### Biaxial strain in the (10-10) plane as a route to a target mean nearest-neighbour distance in Si4Sn (R-3m)

Task: find the biaxial strain in the (10-10) plane that gives Si4Sn (R-3m) a mean nearest-neighbour distance of 2.4236 Å, within 0.0030 Å. The answer comes from PBE calculations done in VASP 6.6.1. Runs can only be done at -2.4, -1.2, 0, +1.2 and +2.4 %.

A first run at 0 % gives 2.4107 Å.

The current result is too low, and stretching a crystal usually moves its atoms apart. The search therefore continues with +1.2 %, which gives 2.4237 Å. This is within the tolerance. The search is complete.